## Screening of crystals that contain rubidium for formation energy

The objective is to find, among 9 crystals that contain rubidium, a crystal whose formation energy is -2.58 eV/atom within 0.08 eV/atom. Each candidate is calculated separately with MACE-MPA-0 in MACE.

The candidates and their volume per atom, as obtained in earlier calculations, are listed in the table below.

| candidate | structure | volume per atom (Å³) |
|---|---|---|
| RbNaTiO3 | C2/c | 15.5 |
| Rb4GeO4 | P-1 | 22.2 |
| Rb2CO3 | P6_3/mcm | 17.9 |
| RbDyPdO3 | Imm2 | 15.3 |
| Rb2Ti2Cu2PN3 | Fmm2 | 18.9 |
| RbCaInP2 | P-4m2 | 34.3 |
| RbVCuN2 | P-4m2 | 16.8 |
| RbScNb2O6 | I-42m | 12.8 |
| RbTe2O6 | Fd-3m | 16.3 |

Earlier results for crystals that contain rubidium show that those with a larger volume per atom mostly have a higher formation energy. This guides the choice of the next candidate.

A first calculation, for Rb2CO3, gives -1.83 eV/atom. To lower the result, the next crystal has a smaller volume per atom: RbScNb2O6, at 12.8 Å³. Its calculation gives -2.57 eV/atom. The target is met by RbScNb2O6, at -2.57 eV/atom. In total, two runs were required.